The question for this part of the work was which of 8 crystals that contain gallium reaches an elastic constant C11 of 68 GPa, within 10 GPa. We answered it with r2SCAN calculations in the unnamed plane-wave code, one candidate after another.

Previous calculations provide the mean nearest-neighbour distance for all candidates, which are summarised in the table that follows.

| candidate | structure | mean nearest-neighbour distance (Å) |
|---|---|---|
| AlGa2AsP2 | P3m1 | 2.380 |
| Al5GaN6 | P31m | 1.892 |
| LaYGa2O6 | P4/mmm | 2.067 |
| AlGa3Sb4 | P-4m2 | 2.659 |
| GaAgTe2 | I-42d | 2.679 |
| LuGa2InO6 | P-3m1 | 1.989 |
| GaIn3Sb4 | P-43m | 2.743 |
| Al3Ga3SbAs5 | P3m1 | 2.468 |

Earlier results for crystals that contain gallium show that those with a larger mean nearest-neighbour distance mostly have a lower elastic constant C11, and this was used to guide the choice of candidates.

For AlGa2AsP2, the first candidate, the elastic constant C11 turned out to be 163 GPa. The result was too high. We therefore chose a candidate with a larger mean nearest-neighbour distance, AlGa3Sb4 with 2.659 Å, and obtained 106 GPa. This is too high, so we turned next to a crystal with a larger mean nearest-neighbour distance, namely GaIn3Sb4, whose mean nearest-neighbour distance is 2.743 Å. It gave 64 GPa. This is the crystal that was sought, so the search ended here after three runs.